Here we search for the strain along [110] under uniaxial stress that gives ZrN (rock salt) a Fermi velocity of 10.351 ×10⁵ m/s, with a tolerance of 0.008 ×10⁵ m/s, by running vdW-DF-cx calculations in VASP. The geometry of each crystal comes from an earlier relaxation with PBEsol, a separate method. Runs are available at 0, +0.5, +1 and +1.5 % and at no other settings.

We start at +1 % and get 10.230 ×10⁵ m/s. That is too low. With one run we cannot yet tell which way to go, so we try 0 % next and get 10.345 ×10⁵ m/s. This lies within the tolerance, so we are done.